The question is at which biaxial strain in the (0001) plane the mean nearest-neighbour distance of Ga2In5As6P (R3m) reaches 2.5387 Å, within 0.0010 Å. Calculations with PBEsol in VASP answer it. Runs are possible only at the following settings: -1.5, -0.75, 0, +0.75 and +1.5 %.

The search starts at 0 %. The result is 2.5446 Å. Status: the value is too high. Known relation: stretching a crystal usually moves its atoms apart. Next setting: -1.5 %. Result: 2.5317 Å. By a straight line through the last two points, the target lies near -0.69 %. -0.75 % is the nearest setting available. It yields 2.5380 Å. This lies within the tolerance. The search ends after three runs.